# Screening crystals that contain nitrogen by minimum direct gap

For 13 crystals that contain nitrogen, a minimum direct gap of 2.8 eV is sought, within 0.1 eV. One candidate at a time is calculated, using r2SCAN in VASP. For each candidate, the mean atomic mass is known in advance. The values are as follows.

```
candidate          mean atomic mass (u)
GaInN2 (Pmc2_1)                      53
In5B2N7 (R3m)                        50
GaB4N5 (R3m)                         18
Sc7InN8 (Cmmm)                       34
ScN (P6_3/mmc)                       29
Ga2PN (Cm)                           46
YSc4N5 (Immm)                        34
Li14P2N6O3 (P-3)                     12
YScAlN3 (Pm)                         34
GaN (zinc blende)                    42
ScGa2N3 (P3m1)                       38
Li2ZrN2 (P-3m1)                      27
GaInB2N4 (Pm)                        33
```

The choice is guided by earlier results for crystals that contain nitrogen. In these, a higher mean atomic mass mostly went with a smaller minimum direct gap.

First, GaB4N5 is calculated. The result is 3.4 eV.

This is too high. So a crystal with a higher mean atomic mass is taken next: Li2ZrN2, with 27 u. It gives 2.8 eV.

The crystal sought has therefore been found.